In this example, the pressure is sought at which the band gap of RbPb2I5 (I4/mcm) reaches 1.665 eV, within 0.020 eV. The question is answered by calculations with PBEsol in GPAW. For this question, the settings at which runs can be carried out are 0, 2, 4 and 6 GPa, and no others.

A value of 1.868 eV is found in the first run, which is made at 0 GPa. The first run was made at an end of the range, and the value obtained was too high. Only the settings on one side therefore remain, so 2 GPa is tried next. It gives 1.807 eV.

The next setting is found with a straight line through the last two runs, which meets the target at about 6.7 GPa. At 6 GPa, the nearest setting available, a value of 1.514 eV is obtained. If a straight line is drawn through the last two results, the target is reached at about 3.9 GPa. The run is made at the nearest available setting, 4 GPa, and gives 1.670 eV. This is within the tolerance, so the search is complete.